Take 12 bismuth-doped crystals. We look for a change in volume per atom of 1.8 %, with a tolerance of 0.1 %. We calculate one crystal after another with PBEsol in GPAW 26.7.0. From earlier calculations, we already know the distance to the site's neighbours of each candidate. Here they are.

| candidate | crystal structure | defect | mean distance to neighbours (Å) |
|---|---|---|---|
| Ge4Te2SeS | Pm | Bi-doped, cell of 32 atoms | 2.94 |
| SnSeS | I4_1md | Bi-doped, cell of 24 atoms | 2.79 |
| Te | P3_221 | Bi-doped, cell of 27 atoms | 3.01 |
| SiSn3O8 | R-3 | Bi-doped, cell of 24 atoms | 2.23 |
| TiSiC2 | P3m1 | Bi-doped, cell of 36 atoms | 2.22 |
| CdSnS3 | R32 | Bi-doped, cell of 30 atoms | 2.74 |
| Ge2TeSe | R3m | Bi-doped, cell of 32 atoms | 2.92 |
| Si3GeSn | Cm | Bi-doped, cell of 30 atoms | 2.69 |
| Si9Ge | I-4 | Bi-doped, cell of 40 atoms | 2.65 |
| Ga3AlAs4 | P3m1 | Bi-doped, cell of 32 atoms | 2.63 |
| Cd2TeSe | R3m | Bi-doped, cell of 28 atoms | 2.84 |
| SnC | P6_3mc | Bi-doped, cell of 32 atoms | 2.30 |

For bismuth-doped crystals, a larger distance to the site's neighbours mostly goes with a smaller change in volume per atom. That is what earlier results show. So it guides which candidate we pick. The first candidate is Bi-doped Ge4Te2SeS. Its change in volume per atom comes out at 0.9 %. Below target. We go to Bi-doped Si3GeSn, with its smaller distance to the site's neighbours of 2.69 Å, and get 0.7 %. The result for Bi-doped Si3GeSn moved away from the target. That goes against the rule of thumb. So the distance to the site's neighbours is not all that matters. We fell short. So we pick Bi-doped SnC, which has a smaller distance to the site's neighbours of 2.30 Å. The result is 1.7 %. That result falls inside the tolerance. The search ends here with this crystal, after three runs.